We seek the strain along [001] under uniaxial stress at which Al2SiO5 (Pnnm) attains a band gap of 4.71 eV, within 0.01 eV, using PBEsol calculations in VASP. Calculations are, however, available only at 0, +1.5, +3 and +4.5 %, so the answer must be drawn from these settings alone.

Starting at 0 %, one obtains 4.87 eV.

At the extreme setting tried first, the value came out too high. This leaves only the settings on one side of it, and of these +3 % is the next to be tried, yielding 4.71 eV.

This agrees with the target of 4.71 eV to within the tolerance, and the search ends after two runs.